## The share of Te replaced by S at which CdTe (zinc blende) attains a specified Grüneisen parameter

The aim is to find the share of Te replaced by S at which CdTe (zinc blende) attains a Grüneisen parameter of 0.406 (tolerance 0.008). Calculations with PET-OMAD-S in UPET are used to answer this. Calculations are available only at the following settings: 25, 50, 75 and 100 %.

A first calculation is made at 75 %, with the result 0.507. A second run is needed to find the direction, the first value being too high. It is made at 25 % and gives 0.556.

Reversing direction after the last step, the next calculation is made at 100 %, giving 0.406. The target of 0.406 is met at 100 %, with 0.406. The search took three runs.